Searching films with (010) faces for a target ionisation energy

Goal: an ionisation energy of 8.81 eV, within 0.20 eV, among 12 films with (010) faces. Candidates are calculated singly with PBE0@PBE in GPAW. All calculations start from structures that had been relaxed with LDA.

Earlier calculations give the band gap of each candidate:

| candidate | crystal structure | film | band gap (eV) |
|---|---|---|---|
| ZrHfO4(010) | Pmmn | 3.5 Å | 6.24 |
| ZnCd2Te2Se(010) | Imm2 | 4.3 Å | 3.09 |
| Ta2O5(010) | Cmmm | 13.0 Å | 3.48 |
| MgZn2TeS2(010) | – | 12 Å, Te at the surface | 2.78 |
| Al3Sb2As(010) | Imm2 | 12.7 Å | 1.81 |
| MgZn2S3(010) | – | 12 Å, S at the surface | 4.62 |
| ZrO2(010) | P2_1/c | 7.8 Å | 4.19 |
| YTaO4(010) | P2/c | 16.1 Å | 6.90 |
| SrLiSb(010) | Pnma | 9.5 Å | 2.27 |
| Al3GaSbAs3(010) | Cm | 4.1 Å | 2.99 |
| Ga3AlAs4(010) | Cm | 9.9 Å | 2.56 |
| MgZn2SeS2(010) | – | 12 Å, Se at the surface | 4.06 |

The choice of candidate rests on a trend from earlier results for films with (010) faces. Those with a larger band gap mostly show a higher ionisation energy. We start with ZnCd2Te2Se(010) and obtain 6.00 eV. The result is too low. With a larger band gap of 6.24 eV, ZrHfO4(010) is next and gives 7.53 eV. Too low, so we move to a larger band gap. For YTaO4(010), with 6.90 eV, the result is 9.22 eV. Outcome of the search: no crystal found. The guiding rule, applied to the data collected, narrows the band gap of the wanted crystal to the range from 6.24 eV to 6.90 eV. No candidate left untried has a band gap inside it. Closest so far: YTaO4(010), at 9.22 eV.